**Tuning the biaxial strain in the (001) plane to reach a chosen density for In5Sb3As2 (I-4m2)**

We wanted to find the biaxial strain in the (001) plane at which the density of In5Sb3As2 (I-4m2) came to 5.438 g/cm³, within 0.005 g/cm³, and answered this with PET-OMat-S calculations in UPET. The available settings were -2.25, -1.5, -0.75 and 0 %, and no calculations were made between or beyond them.

A first run was made at 0 %. It gave 5.368 g/cm³. At this stage the value was too low. It is known that stretching a crystal usually lowers its density. The search therefore continued with -0.75 %, and the result was 5.404 g/cm³. Treating the last two results as lying on a straight line gave an estimate of about -1.46 %, so the next run was made at -1.5 %, yielding 5.440 g/cm³. This fell within the tolerance, so the search was complete after three runs.